### Biaxial strain in the (001) plane as a control on the band gap of Ba2ZrPbO6 (Fm-3m)

This search targets a band gap of 2.381 eV, within 0.020 eV, for Ba2ZrPbO6 (Fm-3m). The variable is the biaxial strain in the (001) plane, and PBE calculations in Quantum ESPRESSO supply each value. We restrict the runs to -3, -2, -1 and 0 %, and no intermediate settings are computed.

The first run, at 0 %, gives 1.997 eV. The initial run, at the extreme setting, undershoots. Since nothing lies further out, the search continues inward with -1 %, which returns 2.126 eV. From the last two runs, a linear estimate gives about -3.0 %. The nearest setting we can use is -3 %, which yields 2.394 eV. The value now falls within the tolerance, which ends the search after three runs.